The aim is to determine the share of N replaced by P at which the lattice parameter b of BC2N (Pmm2) reaches 2.8438 Å to within 0.0100 Å. The question is addressed through calculations with PBEsol in VASP 6.6.1. Runs were possible at 0, 33.3, 66.7 and 100 % only, and the discussion below is confined to these settings.

The first calculation, at 66.7 %, gives 2.7589 Å.
The result is too low. Since one run alone does not indicate the direction in which to proceed, a further calculation follows at 100 %, which yields 2.8451 Å.
This lies within the tolerance, and the search therefore ends after two runs.